Pressure as a handle on the lattice parameter a of ZrC (rock salt)

Which pressure gives ZrC (rock salt) a lattice parameter a of 4.5629 Å, within 0.0050 Å? Calculations with PET-OMAD-S in UPET 0.3.1 will tell us. Before guessing, remember that the setting can only be 0, 4, 8, 12 and 16 GPa, because those are the runs we are able to do.

The first run, at 0 GPa, gives 4.6685 Å. With the value too high, and given that pressure usually shortens the lattice parameters, the next setting to try is 8 GPa. It gives 4.6137 Å.

If the change were linear, the target would be at about 15.4 GPa. Nearest to that is 16 GPa, and the run there gives 4.5654 Å. So we are within the tolerance of the target and can stop here.